# A screen of crystals of space group P-3m1 that contain oxygen for a chosen density

Among 11 crystals of space group P-3m1 that contain oxygen, we looked for one with a density of 2.89 g/cm³, within 0.20 g/cm³. The density was calculated with PBE in VASP, candidate by candidate.

We already had the mean atomic mass of all candidates. Here it is.

| candidate | mean atomic mass (u) |
|---|---|
| Ba5HfO2 | 112 |
| Al3WO2 | 49 |
| In2O | 82 |
| KNbO2 | 41 |
| Be2H3O | 6 |
| SrAl3O2 | 33 |
| Tb2GeO | 102 |
| Mg2O | 22 |
| CeHf2O6 | 66 |
| Ca2RuO3 | 38 |
| Ga2GeO2 | 49 |

The choice followed earlier results for crystals of space group P-3m1 that contain oxygen. In these, the density was mostly higher where the mean atomic mass was higher. We started with Al3WO2. It gave 6.78 g/cm³. Too high. The next candidate needed a lower mean atomic mass. Mg2O had 22 u and gave 2.61 g/cm³. From the last two results, a straight line pointed to a mean atomic mass near 24 u. We took SrAl3O2, whose mean atomic mass was 33 u. It gave 3.99 g/cm³. The search ended without a match. The results so far and the search rule put the wanted mean atomic mass between 22 u and 33 u. No untried candidate lay in that range. The closest result was that of Mg2O, at 2.61 g/cm³.